# Which biaxial strain in the (001) plane gives Al4Sb3P (P-43m) the wanted volume per atom

Runs with PBEsol in VASP 6.6.1 determine at which biaxial strain in the (001) plane the volume per atom of Al4Sb3P (P-43m) equals 26.308 Å³, within 0.040 Å³. We can run calculations only at -3, -2, -1 and 0 %.

At 0 %, the first calculation yields 26.847 Å³.
Because stretching a crystal usually gives it more volume, a result that is too high points to -1 % as the next setting. That run gives 26.576 Å³.
A linear estimate from the last two runs puts the target near -2.0 %. We run at -2 %, the closest available setting, and obtain 26.294 Å³.
The result matches the target of 26.308 Å³ within the tolerance, and the search stops after three runs.